Mean nearest-neighbour distance of Al3Rh (P4/mmm) as a function of thickness of a film with (110) faces

We search for the thickness of a film with (110) faces that brings the mean nearest-neighbour distance of Al3Rh (P4/mmm) to 2.606 Å ± 0.001 Å, using PBEsol in GPAW 26.7.0. Calculations are available only at 4, 6, 8 and 10.1 Å.

At 4 Å, the first calculation yields 2.583 Å. At the end of the range, the first run fell short of the target. That leaves the settings on one side only. With 8 Å, the result is 2.606 Å. With the result this close to 2.606 Å, within the tolerance, no further runs are needed. The search took two runs.